Among 8 crystals of space group P4/mmm, we seek a transverse speed of sound of 2.1 km/s, allowing a deviation of 0.1 km/s. Calculations with GAM in VASP 6.6.1 proceed one candidate at a time.

The table below gives the known mean atomic mass of each candidate.

\begin{tabular}{lr}
\hline
candidate & mean atomic mass (u) \\
\hline
SrCa2SbN & 61 \\
CrIr & 122 \\
TaAl3Ni2 & 63 \\
VIr & 122 \\
SrCa2AsN & 51 \\
HfIr & 185 \\
NiPt2Sn & 142 \\
NbAl3Ni2 & 49 \\
\hline
\end{tabular}

The choice of the next candidate follows a trend seen in earlier results for crystals of space group P4/mmm: a higher mean atomic mass mostly comes with a lower transverse speed of sound.

The search starts with CrIr. Its transverse speed of sound is 3.6 km/s. The value lies above the target. We therefore choose HfIr, with a higher mean atomic mass of 185 u, and obtain 2.1 km/s. This crystal matches the target 2.1 km/s and ends the search after two runs.